### Searching among films with (100) faces for a set value of ionisation energy

This search covers 14 films with (100) faces. The target is an ionisation energy of 5.34 eV, within 0.20 eV. PBEsol calculations in Quantum ESPRESSO 7.5 are run for one candidate at a time. The band gap of each candidate is known from earlier calculations. The values are listed below.

```
candidate       crystal structure                   film  band gap (eV)
BaCdAsF(100)               P4/nmm                  8.8 Å           0.96
Ca2SnO4(100)                 Pbam                  8.6 Å           1.76
AlGa4AsP4(100)               Imm2                  7.8 Å           1.07
Ga5Sb3AsN(100)                  –  8 Å, N at the surface           0.73
GaInAs2(100)               Pmn2_1                  8.3 Å           1.02
Cd3Hg2Te5(100)              I-4m2                  4.6 Å           1.46
CsTlP2S6(100)                Imm2                 10.6 Å           1.63
In2PN(100)                 Pmn2_1                  5.7 Å           0.67
Mg3Zn2O5(100)                C2/m                 13.0 Å           0.26
GeO2(100)                  rutile                  4.4 Å           2.66
MgZnO2(100)                Pmn2_1                  4.9 Å           2.26
ZnSb2O6(100)             P4_2/mnm                  9.4 Å           1.46
Ta2O5(100)                   Pmmn                  3.8 Å           2.99
CdHg4Te5(100)               I-4m2                  6.9 Å           0.78
```

Earlier results for films with (100) faces show that those with a larger band gap mostly have a higher ionisation energy. This trend guides the choice of candidates. The search begins with Mg3Zn2O5(100), which gives an ionisation energy of 4.20 eV. The result falls short of the target. So we choose BaCdAsF(100), whose band gap is larger at 0.96 eV. Its result is 3.56 eV. Against the trend, BaCdAsF(100) gives a result further from the target. The search goes on, with band gap as a guide but not a rule. Since the result is below the target, we pick MgZnO2(100), with a larger band gap of 2.26 eV. Result: 5.71 eV. A straight line through the last two results puts the target at a band gap of about 2.04 eV. Of the crystals left, Ca2SnO4(100) comes nearest with 1.76 eV, and it gives 5.65 eV. The result exceeds the target. So we choose CsTlP2S6(100), whose band gap is smaller at 1.63 eV. Its result is 5.73 eV. The result for CsTlP2S6(100) runs against the rule. Clearly band gap is not the only factor. Since the result exceeds the target, Cd3Hg2Te5(100) is chosen next for its smaller band gap of 1.46 eV. Its value is 5.20 eV. This crystal meets the requirement. The search ends after six runs.